Which of 11 crystals that contain gallium has a band gap of 2.22 eV, within 0.20 eV? We calculate the band gap with LAK in VASP 6.6.1, one candidate at a time. Before these calculations, the crystal structures were relaxed with PBEsol. Each candidate comes with a known mean atomic mass, as listed below:

| candidate | structure | mean atomic mass (u) |
|---|---|---|
| AlGaSbN | Pmm2 | 58 |
| Ca2TaGaO6 | I4/m | 43 |
| AlGa2N3 | Immm | 35 |
| Al2Ga3Sb5 | R3m | 87 |
| LiLu4GaS8 | F-43m | 74 |
| BaGaBH2O3 | P6_3/m | 33 |
| GaInN2 | R3m | 53 |
| GaBiO3 | P6_3/mmc | 65 |
| Ga2PN | P3m1 | 46 |
| Al3GaO6 | R3 | 25 |
| Al2Ga2AsP3 | P3m1 | 45 |

Among crystals that contain gallium, a higher mean atomic mass mostly goes with a smaller band gap, as earlier results show. The search uses this to choose its candidates. Starting with Ca2TaGaO6, we find a band gap of 5.12 eV. Since the value is too high, we choose GaBiO3, with a higher mean atomic mass of 65 u. The calculation gives 1.99 eV. A linear estimate from the last two results points to a mean atomic mass near 63 u. The closest remaining candidate is AlGaSbN (58 u), which yields 0.00 eV. The value for AlGaSbN moves the wrong way. Clearly the mean atomic mass is not all that counts. Since the value is too low, we choose Al2Ga2AsP3, with a lower mean atomic mass of 45 u. The calculation gives 2.11 eV. This crystal is therefore the one the search looks for.